The formation energy of crystals of space group Cmmm: a search for a target value

Which crystal should we pick? The candidates are 9 crystals of space group Cmmm. The goal is a formation energy of -0.51 eV/atom, within 0.06 eV/atom. We compute the formation energy of each candidate separately, with PBEsol in the unnamed code. We already know the mean nearest-neighbour distance of every candidate from earlier calculations. Here they are.

\begin{tabular}{lr}
\hline
candidate & mean nearest-neighbour distance (Å) \\
\hline
TaWSi2Ge2 & 2.665 \\
Zr3MoN4 & 2.236 \\
Y3TiN4 & 2.281 \\
VNi3Si8 & 2.337 \\
SnPb5Se2S4 & 2.931 \\
InWO4 & 1.977 \\
Hf2VWO8 & 1.976 \\
Cd2SnPbS4 & 2.783 \\
Ti3NbN4 & 2.106 \\
\hline
\end{tabular}

For crystals of space group Cmmm, past results show a trend. When the mean nearest-neighbour distance is larger, the formation energy is mostly higher as well. We let this guide the search.

1. We begin with Y3TiN4. Its calculated formation energy is -1.76 eV/atom.
2. With the result below the target, the search moved to Cd2SnPbS4, whose mean nearest-neighbour distance is larger at 2.783 Å, and obtained -0.49 eV/atom.

That is our crystal. In total we made two runs.